AlGa2InO6 (Cm): finding the biaxial strain in the (001) plane that gives the wanted in-plane stress

The question here is which biaxial strain in the (001) plane gives AlGa2InO6 (Cm) an in-plane stress of −2.440 GPa, within 0.500 GPa. I calculated it with PBEsol in VASP. The only settings available for runs are -1.6, -0.8, +0.8 and +1.6 %.

The first run, at −1.6 %, gives −4.828 GPa.

The result so far is too low. Since more stretching needs more tensile stress, I moved to −0.8 %, which gives −2.432 GPa.

That is close enough to −2.440 GPa, so I ended the search here.